# Determination of the pressure required for a target lattice parameter c in ScB2 (P6/mmm)

For ScB2 (P6/mmm), the pressure required to bring the lattice parameter c to 3.4210 Å, within 0.0060 Å, was established by a series of PBEsol calculations with VASP 6.6.1. The search is limited to the values 0, 5, 10, 15 and 20 GPa, at which calculations can be performed.

At 0 GPa, a value of 3.4875 Å was obtained.

The value obtained so far was too high. Since pressure usually shortens the lattice parameters, the search moved to 10 GPa, which gave 3.4243 Å.

Agreement within the tolerance was thereby reached after two runs, and the search was ended.